Problem: which of 8 crystals that contain nitrogen has a minimum direct gap of 1.259 eV within 0.100 eV? The minimum direct gap is calculated one candidate at a time with SCAN in GPAW.

The mean nearest-neighbour distance of each candidate is known from earlier calculations and is listed below.

```
candidate,mean nearest-neighbour distance (Å)
AlN (zinc blende),1.89
AlN (wurtzite),1.89
ScInN2 (P3m1),2.11
KNO3 (R3m),1.55
Sc2GaN3 (P-3m1),2.19
InN (rock salt),2.32
AlN (rock salt),2.02
GaBN2 (P3m1),1.66
```

Earlier results for crystals that contain nitrogen show that those with a larger mean nearest-neighbour distance mostly have a smaller minimum direct gap. This guides the choice of the next candidate.

The first run, on Sc2GaN3, yields 2.479 eV. The value is above the target, which calls for a larger mean nearest-neighbour distance. InN, at 2.32 Å, gives 1.256 eV. The tolerance is met, and this crystal is the one looked for. The search took two runs.